Calculations with PBE in VASP locate the biaxial strain in the (0001) plane at which the electronic permittivity of SiC (P6_3mc) comes to 7.160, accepting a deviation of 0.006. We compute this quantity only at -1.5, -0.75, 0, +0.75 and +1.5 %.

We start at −1.5 % and obtain 7.071.

The search starts at one end of the range, where the value turns out too low. The remaining settings all lie on one side, and the run with −0.75 % returns 7.096.

From a linear estimate, the target lies at about +1.17 %. The nearest setting we can use is +1.5 %, and it yields 7.199.

A straight line through the last two runs reaches the target at about +0.65 %. The nearest available setting, +0.75 %, gives 7.160.

With this value inside the tolerance around the target of 7.160, the search concludes.